Using PBE in the unnamed code, I calculate the band gap of 10 crystals that contain gallium one at a time until one gives 0.578 eV within 0.060 eV. I list below the volume per atom of each candidate, as known from earlier calculations.

```
candidate         structure  volume per atom (Å³)
AlGa4InAs6             C222                  24.6
Sc3GaN4              P4/mmm                  11.1
Al2Ga3As5               R3m                  23.6
Ga2Au          antifluorite                  19.9
AlGa2In2As5             R3m                  26.0
Al2GaIn3N6             C2/m                  10.9
ScGaInN3               C2/c                  11.5
MgZn5Al3GaO12            Cm                  11.0
GaSn3                 Fm-3m                  26.2
Al2GaAs3                 Cm                  23.6
```

My choice was guided by earlier results for crystals that contain gallium. In these, a larger volume per atom mostly comes with a smaller band gap.

The first candidate is AlGa2In2As5, with a band gap of 0.000 eV. The last result falls short, so I turn to Al2Ga3As5, whose volume per atom of 23.6 Å³ is smaller. This gives 0.589 eV. The search ends with Al2Ga3As5, which gives 0.589 eV, after two runs.